# A target minimum direct gap among films with (010) faces

Among 9 films with (010) faces I want to find one with a minimum direct gap of 1.612 eV, within 0.050 eV. The minimum direct gap is computed with PBE in VASP 6.6.1 for one candidate after another. The table below lists the mean nearest-neighbour distance of every candidate, taken from earlier calculations.

<table>
<tr><th>candidate</th><th>crystal structure</th><th>film</th><th>mean nearest-neighbour distance (Å)</th></tr>
<tr><td>AlGaSbAs(010)</td><td>Cm</td><td>4.2 Å</td><td>2.48</td></tr>
<tr><td>AlGa3As2P2(010)</td><td>Cm</td><td>4.0 Å</td><td>2.35</td></tr>
<tr><td>Ca4AsPI2(010)</td><td>C2/m</td><td>6.5 Å</td><td>2.91</td></tr>
<tr><td>LiSbSe2(010)</td><td>Cm</td><td>5.7 Å</td><td>2.58</td></tr>
<tr><td>ZnCd3Te2Se2(010)</td><td>Cm</td><td>11.1 Å</td><td>2.62</td></tr>
<tr><td>ZnCd2SeS2(010)</td><td>Imm2</td><td>8.3 Å</td><td>2.45</td></tr>
<tr><td>Ga3SbP2(010)</td><td>Imm2</td><td>12.2 Å</td><td>2.43</td></tr>
<tr><td>ScGaN2(010)</td><td>Pmmn</td><td>9.0 Å</td><td>2.15</td></tr>
<tr><td>GeSn2Te2Se(010)</td><td>P2_1/m</td><td>8.7 Å</td><td>2.81</td></tr>
</table>

I rely on a pattern seen earlier for films with (010) faces: those with a larger mean nearest-neighbour distance mostly show a smaller minimum direct gap.

The first candidate is AlGa3As2P2(010). It gives 1.947 eV.

That is too high, so I turn to a crystal with a larger mean nearest-neighbour distance: AlGaSbAs(010), at 2.48 Å. It gives 1.642 eV.

That is within the tolerance, so this is the crystal I was looking for.